Using PBEsol in the unnamed plane-wave code, runs at several settings of share of S replaced by Te are made until the lattice parameter a of Co3Ni3Sn4S4 (Cm) lies within 0.070 Å of 10.648 Å. Runs can be done only at 0, 25, 50 and 75 %.

To begin, 50 % is tried, giving 9.767 Å. Too low so far. A second run at 75 %, needed to see the direction, gives 10.606 Å. Here the result meets the target of 10.648 Å within the tolerance, and the search is finished.